We want to find, among 15 films that contain oxygen, one whose work function is 6.28 eV to within 0.10 eV. Each candidate is calculated in turn with PBE in the unnamed code. The table below collects the mean nearest-neighbour distance for every candidate, taken from earlier calculations.

| candidate | crystal structure | film | mean nearest-neighbour distance (Å) |
|---|---|---|---|
| YTiO3(100) | Pnma | 11.4 Å | 2.034 |
| Y2BiO2(100) | I4/mmm | 9.7 Å | 2.402 |
| IrWO4(001) | P2_1/c | 5.2 Å | 1.888 |
| TiWO4(100) | P-42_1m | 9.6 Å | 1.899 |
| TiRuO4(100) | P-42_1m | 7.0 Å | 1.874 |
| GaCoAgO3(100) | Pmn2_1 | 4.0 Å | 1.956 |
| FeO(101) | P4_2/mmc | 4.9 Å | 1.883 |
| Cu3SeO2(101) | – | 8 Å, Se at the surface | 1.989 |
| Ti2O(10-10) | CdI2 type | 15.5 Å | 2.100 |
| Mg2CdO3(10-10) | P-3m1 | 8.1 Å | 2.011 |
| Zr3HfO8(010) | Immm | 3.5 Å | 2.061 |
| RuBiO3(11-20) | R3c | 11.6 Å | 2.074 |
| NaLaNi2O4(010) | Amm2 | 9.1 Å | 1.965 |
| TiNbO4(010) | Cmmm | 3.4 Å | 1.953 |
| Ti2O3(0001) | R-3c | 9.3 Å | 1.945 |

To pick candidates, we rely on what earlier results for films that contain oxygen show: those with a larger mean nearest-neighbour distance mostly have a smaller work function.

1. A first calculation for RuBiO3(11-20) gives a work function of 4.66 eV.
2. Because the result is too low, we choose FeO(101) next, whose mean nearest-neighbour distance of 1.883 Å is smaller. Its value is 5.00 eV.
3. Below target. A candidate with a smaller mean nearest-neighbour distance is taken: TiRuO4(100), mean nearest-neighbour distance = 1.874 Å, giving 6.33 eV.

With this result the search is complete, as this crystal is the one we set out to find.